Target: a Debye temperature of 849.63 K ± 20.00 K for HfB2 (P6/mmm). Runs with PBEsol in VASP vary the share of Hf replaced by Sc until the target is met. Runs are possible only at 0, 25, 50, 75 and 100 %.

A run at 100 % opens the search with 1118.29 K.

The first run uses the setting at one end of the range and gives a value that is too high. Only settings on one side remain, so 50 % comes next. It gives 849.45 K. The result is close enough to the target of 849.63 K. The search stops here.